At which thickness of a hydrogen-capped film with (100) faces does the electron affinity of SiGe (Pmma) come to 3.039 eV, within 0.030 eV? We determine this with PBEsol in CP2K 2026.2. Only the settings 3.9, 5.9, 7.9 and 9.8 Å are open to calculation.

The first run, at 3.9 Å, gives 2.570 eV.

A first result below the target at the outermost setting leaves only one direction open. The search therefore turns to 5.9 Å and finds 2.886 eV.

Continuing in the same direction, we calculate at 7.9 Å and get 3.030 eV.

The run at 7.9 Å gives 3.030 eV, which meets the target of 3.039 eV. The search takes three runs.